In this search, the setting that changes is the biaxial strain in the (0001) plane, and the goal is a volume per atom of 29.732 Å³ for Pb2TeSe (R-3m), within 0.040 Å³. All runs use LDA in CP2K 2026.2. Only the following settings can be computed: -1, 0, +1 and +2 %.

Starting at 0 %, the calculation returns 29.465 Å³. It is known that stretching a crystal usually gives it more volume. Because the result obtained so far is too low, the next run uses +2 %, and it yields 30.011 Å³. If the result changed in a straight line, the target would lie at about +1.0 %. The run at +1 %, the nearest available setting, gives 29.742 Å³. That result lies within the tolerance, and the search ends here, after three runs.